**Looking through crystals of space group R3m for a set value of maximum zone-centre phonon frequency without LO shift**

Our target is a maximum zone-centre phonon frequency without LO shift of 764 cm⁻¹, within 20 cm⁻¹, among 8 crystals of space group R3m. The maximum zone-centre phonon frequency without LO shift is calculated one crystal at a time with MACE-MPA-0 in MACE.

The mean atomic mass is already known for every candidate, as listed below.

| candidate | mean atomic mass (u) |
|---|---|
| MgMnSe2 | 59.3 |
| LuYBiSb | 148.7 |
| Mg4CdTeS4 | 46.5 |
| MgCd4O5 | 55.4 |
| TiSiC2 | 25.0 |
| TlCdSbS | 117.7 |
| Ti2Si3C5 | 24.0 |
| ZrHfCO | 74.4 |

Among crystals of space group R3m, a higher mean atomic mass mostly goes with a lower maximum zone-centre phonon frequency without LO shift, according to earlier results. That helps us pick the next candidate.

1. First up is TiSiC2, with a maximum zone-centre phonon frequency without LO shift of 615 cm⁻¹.
2. That is too low, so next we take a crystal with a lower mean atomic mass: Ti2Si3C5, whose mean atomic mass is 24.0 u. It gives 763 cm⁻¹.

This crystal meets the target, and we stop after two runs.